**Finding the biaxial strain in the (001) plane that gives Si5SnC6 (Pm) a chosen minimum direct gap**

We want to know at which biaxial strain in the (001) plane the minimum direct gap of Si5SnC6 (Pm) reaches 2.21 eV, within 0.01 eV. We answer this with GLLB-SC calculations in GPAW. All calculations start from structures previously relaxed with PBEsol. Runs are available at -1.5, -0.75, 0, +0.75 and +1.5 % and at no other settings.

Starting at 0 %, we get a result of 2.13 eV. The value lies below the target. One point does not show the direction of change, so we try -1.5 % next and get 1.96 eV.

A straight line through the last two runs reaches the target at about +0.71 %. The nearest available setting is +0.75 %, which gives 2.21 eV. The result is close enough to the target of 2.21 eV, and no further runs are needed.